**SiC (zinc blende): finding the thickness of a hydrogen-capped film with (110) faces that gives the wanted ionisation energy**

Target: an ionisation energy of 4.963 eV for SiC (zinc blende), within 0.008 eV. To get there, the thickness of a hydrogen-capped film with (110) faces is changed and each run is calculated in GPAW 26.7.0 with RPBE. Before these calculations, all structures had been relaxed using PBE. We can set up runs at 4.7, 6.2, 7.8 and 9.3 Å and at no other setting.

At 9.3 Å the result is 4.943 eV. With the first run at the end of the range and the result too low, the search can only go one way. 7.8 Å comes next and gives 4.964 eV. Close enough to 4.963 eV. Stopped after two runs.